Which biaxial strain in the (001) plane yields a Fermi velocity of 4.495 ×10⁵ m/s (within 0.010 ×10⁵ m/s) for TiNiSi2 (P4/mmm)? We answer with r2SCAN calculations in VASP 6.6.1. Runs are possible at -3, -1.5, 0, +1.5 and +3 %, and at no other setting.

We begin with 0 %. The result is 4.378 ×10⁵ m/s. This falls short of the target, and one point cannot tell the direction. A second run at -3 % gives 4.155 ×10⁵ m/s. A straight line through the last two runs reaches the target at about +1.6 %. The nearest available setting, +1.5 %, gives 4.470 ×10⁵ m/s. The last step went the right way but not far enough, so we go on to +3 %. It gives 4.497 ×10⁵ m/s. The search ends at +3 %, where the value of 4.497 ×10⁵ m/s meets the target, after four runs. If we interpolate between the runs, the value reaches exactly 4.495 ×10⁵ m/s at about +2.89 %.